At what share of Bi replaced by Se does the lattice parameter a of GaBi (zinc blende) reach 6.409 Å, to within 0.004 Å? This question is addressed here by calculations with PBE in GPAW 26.7.0. The set of settings at which calculations were possible is limited to 0, 6.25, 12.5 and 25 %.

At 0 %, the initial run yields 6.441 Å. A value that is too high at an extreme setting leaves only one direction open. Accordingly, 12.5 % was examined next, and it gave 6.409 Å. This value meets the target of 6.409 Å within the tolerance, so no further runs are required.